Selecting from crystals that contain barium a crystal with a required band gap

Out of 10 crystals that contain barium, I looked for one with a band gap of 1.77 eV, within 0.20 eV. Each candidate was calculated in turn using PBE in FLEUR. All structures had first been relaxed with r2SCAN, and these relaxed structures were then used for the calculations. The mean atomic mass of each candidate is already known and is listed in the table below.

```json
[
  {"candidate": "BaSrCl2F2", "structure": "Imma", "mean atomic mass (u)": 55.6},
  {"candidate": "BaAu2", "structure": "P6/mmm", "mean atomic mass (u)": 177.1},
  {"candidate": "BaZrO3", "structure": "cubic perovskite", "mean atomic mass (u)": 55.3},
  {"candidate": "BaH2", "structure": "Pnma", "mean atomic mass (u)": 46.4},
  {"candidate": "Ba2N", "structure": "R-3m", "mean atomic mass (u)": 96.2},
  {"candidate": "BaCu2O2", "structure": "I4_1/amd", "mean atomic mass (u)": 59.3},
  {"candidate": "BaPb3", "structure": "R-3m", "mean atomic mass (u)": 189.7},
  {"candidate": "BaAg2SnS4", "structure": "C2/m", "mean atomic mass (u)": 75.0},
  {"candidate": "BaSrHf2O6", "structure": "I-42m", "mean atomic mass (u)": 67.8},
  {"candidate": "Ba2ZrTiO6", "structure": "Fm-3m", "mean atomic mass (u)": 51.0}
]
```

Previous results indicate that, for crystals that contain barium, those with a higher mean atomic mass tend to have a smaller band gap. I used this to select the candidates. For the first candidate, BaSrCl2F2, the band gap is 5.65 eV. Since the result is too high, I moved to BaAu2, whose mean atomic mass is higher at 177.1 u, and this gives 0.00 eV. As this is too low, a crystal with a lower mean atomic mass was needed, and Ba2N, at 96.2 u, gives 0.00 eV. Since the result is too low, I moved to BaCu2O2, whose mean atomic mass is lower at 59.3 u, and this gives 1.38 eV. The closest result obtained was 1.38 eV, for BaCu2O2. According to the trend in the results and the guiding rule, a mean atomic mass between 55.6 u and 59.3 u would be needed, but no candidate left to try had a value in that range, and so the search was brought to an end at this point.